Which pressure brings YTaO4 (P-4m2) to the set volume per atom

The question is at which pressure the volume per atom of YTaO4 (P-4m2) comes to 11.4 Å³, within 0.1 Å³. It is settled by MACE-MPA-0 calculations run in MACE 0.3.16. The settings open to us are limited to 0, 4, 8 and 12 GPa.

First run at 0 GPa gives 11.7 Å³. Next run: 8 GPa, chosen because the value is too high and pressure lowers the volume per atom. It gives 11.2 Å³. A straight line through the last two runs reaches the target at about 4.8 GPa. The nearest available setting is 4 GPa, which gives 11.4 Å³. The search ends with this run, as the result lies within the tolerance.